Selection of crystals that contain silver with a given formation energy

Among 11 crystals that contain silver, a crystal with a formation energy within 0.070 eV/atom of -1.724 eV/atom is sought. Each candidate is calculated in turn with r2SCAN, using the unnamed plane-wave code.

Each candidate's mean atomic mass is known beforehand and is given here.

| candidate | structure | mean atomic mass (u) |
|---|---|---|
| AlCd2AgO4 | I-42m | 53.0 |
| ZnCuAgSiTe4 | I-4 | 96.9 |
| GaCd2AgSeS3 | Cm | 72.2 |
| VAgO3 | Fd-3m | 41.4 |
| InAgS2 | I4/mcm | 71.7 |
| Ag2Cl3 | R-3c | 64.4 |
| TiAg3 | P4/mmm | 92.9 |
| LiAgB2Se4 | I-4 | 56.5 |
| AgAu2Sn | P-6m2 | 155.1 |
| LiAgF4 | P2_1/c | 31.8 |
| LiTa2AgSe6 | R3 | 95.1 |

The choice is guided by earlier results for crystals that contain silver, in which a higher mean atomic mass mostly coincides with a higher formation energy. We start with ZnCuAgSiTe4, which gives -0.210 eV/atom. The value is too high, so we turn to LiAgF4, whose mean atomic mass is lower at 31.8 u. Its result is -1.854 eV/atom. From a straight line through the two latest results, the target corresponds to a mean atomic mass of roughly 36.9 u. Among the remaining crystals, VAgO3 (41.4 u) is closest. Its result is -1.692 eV/atom. With a result inside the tolerance, this is the crystal sought, found after three runs.